Goal: a band gap of 1.3 eV, within 0.1 eV, among 12 crystals that contain arsenic. The band gap comes from mBJ calculations in VASP 6.6.1, one candidate at a time. All structures had first been relaxed using PBEsol. For all candidates the mean atomic mass is known in advance:

| candidate | structure | mean atomic mass (u) |
|---|---|---|
| AgAsS2 | R-3 | 61.7 |
| Ga3B3As2N4 | Cm | 37.3 |
| NaAsTeSe | P3m1 | 76.1 |
| GaBAs2 | R3m | 57.6 |
| SiGe3As4O2 | P1 | 57.8 |
| AlGa3BiAs3 | Pm | 83.7 |
| BaMg2As2 | P-3m1 | 67.2 |
| Al5AsP4 | Cm | 33.4 |
| In2AsP | P3m1 | 83.9 |
| Al3AsP2 | P3m1 | 36.3 |
| Al2SbAs | Cm | 62.7 |
| Ga4SbAs2P | P-42m | 72.7 |

Earlier results for crystals that contain arsenic show that those with a higher mean atomic mass mostly have a smaller band gap. This guides the choice of the next candidate.

First candidate: Ga3B3As2N4, with a band gap of 2.3 eV. That is too high, so the next candidate should have a higher mean atomic mass: Al2SbAs, with 62.7 u. It gives 1.3 eV. So this is the crystal that fits the target of 1.3 eV. The search ends after two runs.